The goal is a mean nearest-neighbour distance of 2.7678 Å for Nb (bcc), with a tolerance of 0.0030 Å, and the setting we vary is the thickness of a film with (001) faces. Each run is a PBEsol calculation in Quantum ESPRESSO 7.5. Runs exist for 4.9, 8.2, 11.4 and 14.7 Å. Those are the only settings we can pick from.

Our first setting is 14.7 Å, and it gives 2.7781 Å. So the opening run was at the edge of the range, and it gave too high a value. There is no room to go further out, which means every remaining candidate is on one side. We take 11.4 Å next and get 2.7682 Å. That is within the tolerance, so the search ends here, after two runs.